Here we search for the biaxial strain in the (001) plane that gives Mg2Zn2TeSe3 (Fmm2) a density of 4.28 g/cm³, within 0.01 g/cm³. Each run is a calculation with SevenNet-0 in SevenNet 0.13.0. The available settings are -1.5, -0.75, 0, +0.75 and +1.5 %, and runs can only be done at these values.

We start at 0 % and get 4.23 g/cm³. So far the value is too low. Here some physics helps: stretching a crystal usually lowers its density. Following that, we try -0.75 % and get 4.25 g/cm³. A linear estimate based on the last two runs points to about -1.88 %. At -1.5 %, the nearest available setting, the result is 4.28 g/cm³. That is close enough to the target of 4.28 g/cm³, so the search stops here after three runs.

The runs described so far are gathered in the table below, from first to last.

```json
[
  {"strain (%)": 0, "density (g/cm³)": 4.23},
  {"strain (%)": -0.75, "density (g/cm³)": 4.25},
  {"strain (%)": -1.5, "density (g/cm³)": 4.28}
]
```